Screening crystals of three elements for a target minimum direct gap

I am looking for a crystal among 12 crystals of three elements whose minimum direct gap is 3.03 eV, give or take 0.08 eV. Each candidate is calculated separately with r2SCAN+rVV10 in VASP. The crystal structures were relaxed beforehand with rev-vdW-DF2.

Known values of the mean atomic mass for all candidates:

```
candidate  structure  mean atomic mass (u)
W2TeSe3         P3m1                   122
ScBN2           P3m1                    21
Ge3SnCl8       P-6m2                    52
AlBN2           Pmma                    16
BSbN2          P-3m1                    40
Cr3WO12           Pm                    33
CdGeO2          Pnma                    54
Sc4GeTe7       P-3m1                    95
Ge3SnSe4      P2_1/m                    82
Mo2Te3Se        Imm2                   109
Ba2Bi2Se5      P-3m1                   121
GeSnO2        Pmn2_1                    56
```

Earlier results for crystals of three elements show that those with a higher mean atomic mass mostly have a smaller minimum direct gap. This relation guides the choice among the candidates. The first candidate is Ge3SnCl8, with a minimum direct gap of 2.42 eV. Since the result is below the target, I picked a crystal with a lower mean atomic mass: ScBN2, at 21 u. It gives 2.70 eV. That is too low, so the next candidate should have a lower mean atomic mass. I chose AlBN2, whose mean atomic mass is 16 u. It gives 3.07 eV. This is the crystal I was looking for, so the search ends here.